The aim was to find the biaxial strain in its plane at which the film height of TiTaTe2S2 (single layer) reached 3.729 Å, within 0.006 Å. This was determined by calculations with SevenNet-l3i5 in SevenNet. No settings other than -2, -1, 0, +1 and +2 % could be used for the runs.

The first run, at 0 %, gave 3.742 Å.

The result exceeded the target. With only one run, the direction of change was not yet known, so a further run was made at +1 %, which gave 3.710 Å.

Between the neighbouring settings 0 % and +1 % the value passed the target of 3.729 Å, yet both results remained outside the tolerance. Setting 0 % gave the closest value, 3.742 Å, and a straight line through the two results reached the target near +0.4 %.